The task is to tune the biaxial strain in its plane for GeSe2 (single layer) until its mean nearest-neighbour distance is 2.576 Å, give or take 0.002 Å. Each run is a revTPSS calculation in VASP. The setting is limited to a fixed set. It can take 0, +0.8, +1.6 and +3.2 %, and nothing in between.

At 0 %, the first run gives 2.560 Å. The value so far is too low. Since stretching a crystal usually moves its atoms apart, the next setting is +0.8 %. It gives 2.567 Å. Draw a straight line through the last two points. It hits the target near +1.83 %. The next run is at +1.6 % and gives 2.576 Å. The tolerance is met, and no further run is needed.